# Search among crystals that contain gallium for a given effective electron mass

Search among 12 crystals that contain gallium for an effective electron mass of 0.26 mₑ, within 0.02 mₑ. Each candidate is calculated separately with PBE, using VASP. The following table lists the minimum direct gap of each candidate, known from earlier calculations.

```
candidate    structure  minimum direct gap (eV)
Sc2GaIn2Sb5       Imm2                      0.6
GaBAs2           P-4m2                      0.6
Al2GaP2N          Imm2                      0.6
Al5GaSb4AsP         Pm                      0.5
Ga6As5P           P3m1                      0.3
Sc2Al2GaN5        C2/m                      1.6
LiGaAsI            R3m                      0.7
ZnGa2O4         spinel                      2.5
Al2Ga3BN6         P3m1                      2.6
TaGaO4        I4_1/amd                      3.6
NbGaC2             R3m                      1.4
YAlGa4N6          P3m1                      1.8
```

Within crystals that contain gallium, earlier results show that candidates with a larger minimum direct gap mostly have a larger effective electron mass. The next candidate is chosen accordingly. The first candidate is YAlGa4N6. Its effective electron mass comes out at 0.19 mₑ. Since the value is below the target, we move to a larger minimum direct gap and take Al2Ga3BN6, whose minimum direct gap is 2.6 eV. The result is 0.26 mₑ. This is the crystal that was looked for. The search took two runs.